The aim is to find the biaxial strain in the (001) plane for which Sc2HfGeO7 (Cm) has a density of 5.016 g/cm³, to within 0.007 g/cm³. Calculations with revTPSS, carried out in VASP, serve this purpose. The set of permitted settings comprises -1, 0, +1 and +2 % and nothing beyond these.

At 0 %, the first run produces a value of 4.968 g/cm³. It is known that stretching a crystal usually lowers its density. As the value at this stage is too low, the search proceeds to −1 %, which gives 5.019 g/cm³. The result is therefore close enough to the target of 5.016 g/cm³, and the search ends after two runs.